**Minimum direct gap among crystals of three elements**

The task is to find, among 11 crystals of three elements, one with a minimum direct gap of 2.4 eV, within 0.1 eV. Candidates are calculated one by one with LAK in VASP 6.6.1. A relaxation with PBEsol preceded these calculations. For each candidate the mean atomic mass is available in advance:

| candidate | structure | mean atomic mass (u) |
|---|---|---|
| Li2ZrN2 | P-3m1 | 26.62 |
| In6AsP5 | Cm | 76.56 |
| BaMn2As2 | I4/mmm | 79.41 |
| YAs3O8 | Cm | 36.81 |
| Al3Sb2P | Imm2 | 59.24 |
| Ru4Si3Ge | R3 | 70.15 |
| NaBiS2 | R-3m | 74.02 |
| YAlO3 | cubic perovskite | 32.78 |
| YAlS3 | R32 | 42.41 |
| TiZnO3 | R3c | 32.25 |
| Ge3Sn3N8 | P-6 | 49.01 |

The choice rests on earlier results for crystals of three elements. In these, the minimum direct gap mostly falls as the mean atomic mass rises.

1. For YAlO3, the first candidate, the calculation gives 4.2 eV.
2. Too high. Next comes a crystal with a higher mean atomic mass, Al3Sb2P (59.24 u). Result: 1.4 eV.
3. Draw a straight line through the last two results. The target falls at a mean atomic mass of roughly 49.79 u. Next: Ge3Sn3N8, with 49.01 u. It gives 1.5 eV.
4. Too low. Next comes a crystal with a lower mean atomic mass, YAs3O8 (36.81 u). Result: 2.4 eV.

The tolerance is met, so this is the crystal we wanted.